**Which of the crystals that contain oxygen has the wanted effective electron mass**

Among 12 crystals that contain oxygen, we look for one that reaches an effective electron mass of 0.676 mₑ, within 0.040 mₑ, calculating each candidate with PBEsol in the unnamed code. Earlier calculations provide the following values of the minimum direct gap for the candidates.

| candidate | structure | minimum direct gap (eV) |
|---|---|---|
| Ba2TaAsO6 | Fm-3m | 2.231 |
| BaSrZrTiO6 | Pmm2 | 2.822 |
| CaHgSO | P6_3mc | 0.753 |
| CsCuH2O2 | C2 | 2.471 |
| HfWO5 | I4mm | 1.526 |
| Ba3ZrHf2O9 | P4/mmm | 3.438 |
| MgZn4O5 | I-4 | 1.117 |
| Ca5CdO6 | Cm | 2.428 |
| SiO2 | rutile | 5.354 |
| BaZrAl2O6 | R32 | 3.131 |
| Si3GeP4SeO | P1 | 1.090 |
| Ga3InCu4O8 | P-3m1 | 1.131 |

Among crystals that contain oxygen, a larger minimum direct gap mostly goes with a larger effective electron mass, as earlier results show. The search uses this to choose its candidates.

1. The first candidate, CaHgSO, gives 0.165 mₑ.
2. A larger minimum direct gap should raise the value, so we try Ba2TaAsO6 (2.231 eV) and find 0.667 mₑ.

This value meets the target of 0.676 mₑ, so the search has found its crystal.